### Finding the pressure that sets the volume per atom of LiZn (R-3m)

At which pressure does the volume per atom of LiZn (R-3m) reach 12.91 Å³, within 0.07 Å³? Calculations with PBEsol in VASP answer this. Only the values 0, 1.5, 3 and 6 GPa can be sampled in the calculations.

A first run at 0 GPa yields 14.32 Å³.
The last value was too high. It is known that pressure lowers the volume per atom. This points to 1.5 GPa as the next setting. The run gave 13.87 Å³.
From a straight line through the last two points, the target lies at about 4.7 GPa. The run at 6 GPa gives 12.87 Å³.
This meets the target of 12.91 Å³ within the tolerance. The search ends.

The runs are collected in the table that follows, in the order they were carried out.

| pressure (GPa) | volume per atom (Å³) |
|---|---|
| 0 | 14.32 |
| 1.5 | 13.87 |
| 6 | 12.87 |